The aim is to find the thickness of a film with (11-20) faces at which HfTi2 (P-6m2) has a density of states near the Fermi level of 1.44 states/eV per atom, within 0.02 states/eV per atom. Method: PW91 in SIESTA. Atomic positions and cells were first relaxed with PBEsol. The search is limited to 4.7, 7, 9.3 and 11.6 Å, as runs at other settings are not possible.

Starting at 7 Å gives 1.81 states/eV per atom. That is too high, and one run does not show which way to go. A second run at 11.6 Å gives 1.43 states/eV per atom. That result is close enough to 1.44 states/eV per atom. The search stops after two runs.